**Tuning the volume per atom of Pb4SeS3 (R-3m) through the biaxial strain in the (0001) plane**

The aim of this part of the work was to locate the biaxial strain in the (0001) plane for which the volume per atom of Pb4SeS3 (R-3m) equals 26.98 Å³ within a tolerance of 0.04 Å³. The calculations were carried out with PET-OMat-S in UPET. Since runs are possible only at -3, -2, -1 and 0 %, the answer is restricted to these values.

At 0 %, the initial run gives 27.78 Å³. It is known that stretching a crystal usually gives it more volume. As the current result was too high, this pointed to -1 % as the next setting, and the run there gave 27.53 Å³. From a linear estimate through the previous two runs, the target should lie at about -3.2 %. The closest setting that can be used is -3 %, and it gives 26.99 Å³. This value lies within the tolerance, so the search was complete after three runs.